# Finding the biaxial strain in the (10-10) plane that gives W5Ge3 (P6_3/mcm) a chosen strain normal to the plane

We look for the biaxial strain in the (10-10) plane at which the strain normal to the plane of W5Ge3 (P6_3/mcm) reaches -0.9 %, within 0.1 %, using PBEsol in the unnamed plane-wave code. Runs can only be done at -1, -0.5, +0.5 and +1 %.

The first run, at -1 %, gives 1.0 %.

Next comes -0.5 %, chosen because a crystal that is stretched in a plane usually gets thinner across it and the value so far is too high. This run gives 0.5 %.

The linear estimate from the last two runs is about +0.90 %. At +1 %, the nearest setting available, the result is -1.0 %.

This lies within the tolerance of the target, so the search ends after three runs.